We searched for the thickness of a film with (11-20) faces that brought the mean nearest-neighbour distance of Zn2Cd2TeS3 (P3m1) to 2.3405 Å, within 0.0020 Å, using PET-OMAD-S+D3(BJ) calculations performed with UPET 0.3.1. The grid of settings comprised 4, 6.1, 8.1 and 10.1 Å only.

At 8.1 Å, the initial calculation yielded 2.3717 Å. The result exceeded the target. With only one point available, the direction of change was unknown, and a further run at 10.1 Å gave 2.3822 Å.

The last step had moved in the wrong direction, so the next run was made on the other side, at 6.1 Å. It gave 2.3700 Å. The change was in the right direction but insufficient. Continuing to 4 Å gave 2.3414 Å. The value was within the tolerance, and the search was complete after four runs.

For reference, the runs were collected in the table below, arranged in the sequence in which they were made.

```
thickness (Å)	mean nearest-neighbour distance (Å)
8.1	2.3717
10.1	2.3822
6.1	2.3700
4	2.3414
```